### Screening crystals that contain gallium for a target value of the band gap

Among 14 crystals that contain gallium, one is sought whose band gap equals 0.667 eV within 0.060 eV. The candidates are calculated one after the other with rev-vdW-DF2 in VASP 6.6.1.

Earlier calculations give the following values of mean nearest-neighbour distance for the candidates.

<table>
<tr><th>candidate</th><th>structure</th><th>mean nearest-neighbour distance (Å)</th></tr>
<tr><td>GaInS3</td><td>Cmc2_1</td><td>2.35</td></tr>
<tr><td>GaInTeSe2</td><td>Cm</td><td>2.66</td></tr>
<tr><td>GaSnBiTe4</td><td>R3m</td><td>3.01</td></tr>
<tr><td>Ga2Ag2TeSe3</td><td>P3m1</td><td>2.53</td></tr>
<tr><td>Ga5In3Se6S2</td><td>P3m1</td><td>2.52</td></tr>
<tr><td>MgGa2Se4</td><td>R-3m</td><td>2.43</td></tr>
<tr><td>GaSe</td><td>P6_3/mmc</td><td>2.47</td></tr>
<tr><td>Al2Ga2AsN3</td><td>P3m1</td><td>1.99</td></tr>
<tr><td>Ga5BAs6</td><td>P3m1</td><td>2.37</td></tr>
<tr><td>GaAsP2S6</td><td>P2_1</td><td>2.14</td></tr>
<tr><td>Ga2Ge4O11</td><td>P-1</td><td>1.76</td></tr>
<tr><td>Ga2InTeSe2</td><td>Cm</td><td>2.56</td></tr>
<tr><td>GaB5As3N3</td><td>P-6m2</td><td>1.83</td></tr>
<tr><td>YGa4InN6</td><td>P3m1</td><td>1.99</td></tr>
</table>

Among crystals that contain gallium, the band gap has in earlier results mostly fallen as the mean nearest-neighbour distance rises, and the search is guided accordingly. The first candidate is Ga2InTeSe2, whose band gap comes out as 0.249 eV. Since the value is too low, a candidate with a smaller mean nearest-neighbour distance is chosen, namely GaInS3 (2.35 Å). The calculation gives 1.521 eV. The last two results, joined by a straight line, point to a mean nearest-neighbour distance of about 2.49 Å. The nearest candidate left is GaSe (2.47 Å), which gives 0.708 eV. This crystal is therefore the one sought, and the search ends.